Matching a wanted density in Al4CuRu (P4/mmm) by changing the biaxial strain in the (001) plane

You want to know what biaxial strain in the (001) plane brings the density of Al4CuRu (P4/mmm) to 4.57 g/cm³, give or take 0.01 g/cm³. I find out with PBEsol in VASP. I can run the calculations at 0, +0.75, +1.5 and +2.25 % and at no other settings.

The first run, at 0 %, gives 4.65 g/cm³.

At this point the result is too high, and stretching a crystal usually lowers its density. That points to +1.5 %, and the run there gives 4.57 g/cm³. This lies within the tolerance, so I stop the search.